This section follows a search through 10 crystals that contain bromine for a band gap of 2.670 eV, with a tolerance of 0.100 eV, where each candidate was calculated in turn with MS2 in GPAW. Each structure entered these calculations after a prior relaxation with PBEsol. The candidates are listed below together with their mean atomic mass, known in advance.

| candidate | mean atomic mass (u) |
|---|---|
| Li2BrCl (P3m1) | 32.3 |
| Cs2CdSnBr5Cl (Amm2) | 93.2 |
| K3IBr2 (P-6m2) | 67.3 |
| Cs2SnI3Br3 (Fmm2) | 111.7 |
| Cs2HgGeBr6 (P4/mmm) | 101.8 |
| CsPbBr3 (cubic perovskite) | 116.0 |
| CsRbSiI5Br (Imm2) | 106.8 |
| RbInBr4 (P2_1/c) | 86.7 |
| Cs2CdPbBr6 (Fm-3m) | 106.5 |
| RbZnBr3 (P6_3/mmc) | 78.1 |

Earlier results for crystals that contain bromine show that those with a higher mean atomic mass mostly have a smaller band gap, and this guided the choice of candidates.

The search begins with Cs2HgGeBr6, which gives a band gap of 0.000 eV.

The value is too low, which points to a crystal with a lower mean atomic mass, and K3IBr2, whose mean atomic mass is 67.3 u, yields 4.234 eV.

A linear estimate from the two latest results places the target near a mean atomic mass of 80.0 u, so RbZnBr3, whose mean atomic mass of 78.1 u is the closest among those remaining, is next. It gives 3.477 eV.

Drawing a straight line through the last two points gives a mean atomic mass of roughly 89.6 u for the target, and the nearest remaining candidate, RbInBr4 (86.7 u), yields 2.430 eV.

After four runs, the search closes without finding the crystal. The rule that guided it, applied to the values obtained, calls for a mean atomic mass from 78.1 u to 86.7 u, but no remaining candidate has a mean atomic mass in that range. The closest value came from RbInBr4, which gave 2.430 eV.